**Share of In replaced by Al required for a target Debye temperature in GaInAs2 (P-4m2)**

The share of In replaced by Al at which the Debye temperature of GaInAs2 (P-4m2) reaches 240 K, within 5 K, is sought by calculations with MACE-MPA-0+D3(BJ) in MACE 0.3.16. Calculations can be carried out at 0, 33.3, 66.7 and 100 % and at no other settings.

The search is started at 66.7 %, where 294 K is obtained. The value exceeds the target. Since the direction is not known from a single run, a second run is made at 100 %, giving 331 K. From a straight line through the two most recent results, the target is expected near 18 %. At 33.3 %, the closest available setting, 260 K is obtained. The last two runs, joined by a straight line, point to about 15 %. The nearest setting that can be used is 0 %, where 238 K is found. This is within the tolerance, and the search ends after four runs.

The table below lists every run described above, in the order performed.

| share replaced (%) | elastic Debye temperature (K) |
|---|---|
| 66.7 | 294 |
| 100 | 331 |
| 33.3 | 260 |
| 0 | 238 |